For Ti3VO8 (C2/m), the share of Ti replaced by Hf is sought at which the lattice parameter b equals 5.9061 Å to within 0.0300 Å. The runs are done with PBEsol in the unnamed plane-wave code. Runs are available only at 0, 33.3, 66.7 and 100 %.

A first calculation at 0 % yields 5.8234 Å. The starting setting lay at the limit of the range, and its value was below the target. All remaining candidates lay on one side of it. 66.7 % was tried next and gave 6.1257 Å. A linear estimate points to roughly 18 %, so the next run is at the nearest setting, 33.3 %. It gives 5.9954 Å. Settings 0 % and 33.3 % are next to each other and their results enclose the target of 5.9061 Å. Neither is close enough. The closer of the two is 0 %, at 5.8234 Å. On a straight line between them, the target lies near 16 %.